To find which of 10 crystals of space group P31m reaches a transverse speed of sound of 3.1 km/s (within 0.1 km/s), candidates were run one by one with PET-MAD-S 1.6 in UPET 0.3.1.

From earlier calculations, the volume per atom of each candidate is:

\begin{tabular}{lr}
\hline
candidate & volume per atom (Å³) \\
\hline
Zr3Hf3C5N & 12.626 \\
Al2GaB3N6 & 8.323 \\
Mg6SeS5 & 23.286 \\
Ga6As5N & 20.435 \\
SiGe6Sn5 & 27.529 \\
Al3GaIn2P6 & 22.104 \\
AlGa3In2N6 & 12.494 \\
Si2SnC & 17.213 \\
InB5N6 & 7.113 \\
TaNbN & 13.427 \\
\hline
\end{tabular}

Guided by earlier results for crystals of space group P31m, where a larger volume per atom mostly came with a lower transverse speed of sound, the search picks candidates accordingly.

1. A first calculation for Si2SnC returns 3.9 km/s.
2. Next, Al3GaIn2P6, picked for its larger volume per atom of 22.104 Å³ because the last value was too high. It returns 3.4 km/s.
3. A straight line through the last two results puts the target at a volume per atom of about 25.039 Å³. Of the remaining candidates, Mg6SeS5 comes nearest (23.286 Å³), and it gives 2.9 km/s.

Search status: closed without a match. Based on the results so far and the rule guiding the search, the wanted crystal should have a volume per atom between 22.104 Å³ and 23.286 Å³. None of the untried candidates falls in that range. The closest result was that of Mg6SeS5, at 2.9 km/s.